Screening crystals of two elements for a target value of density

The question here is which of 10 crystals of two elements has a density of 4.40 g/cm³, within 0.30 g/cm³. The density is calculated with AM05 in VASP 6.6.1, for one candidate at a time. The candidates are listed below together with their mean atomic mass, which is known already.

<table>
<tr><th>candidate</th><th>mean atomic mass (u)</th></tr>
<tr><td>ZnGa4 (P4/nbm)</td><td>69</td></tr>
<tr><td>CdP2 (Pna2_1)</td><td>58</td></tr>
<tr><td>SiGe7 (Pmm2)</td><td>67</td></tr>
<tr><td>NiCu (R-3m)</td><td>61</td></tr>
<tr><td>TaW6 (I4/mmm)</td><td>183</td></tr>
<tr><td>LaPd3 (Cu3Au type)</td><td>115</td></tr>
<tr><td>Ni3Pt (Cu3Au type)</td><td>93</td></tr>
<tr><td>NbC (rock salt)</td><td>52</td></tr>
<tr><td>LaN (rock salt)</td><td>76</td></tr>
<tr><td>In2Cu (P4/mmm)</td><td>98</td></tr>
</table>

Among crystals of two elements, a higher mean atomic mass has mostly gone together with a higher density in earlier results. The search makes use of this tendency. We begin with Ni3Pt, for which the calculation gives 13.29 g/cm³. This is too high, so a crystal with a lower mean atomic mass comes next: CdP2, whose mean atomic mass is 58 u. It gives 4.19 g/cm³. That agrees with 4.40 g/cm³ within the tolerance, so this crystal is the one we were looking for.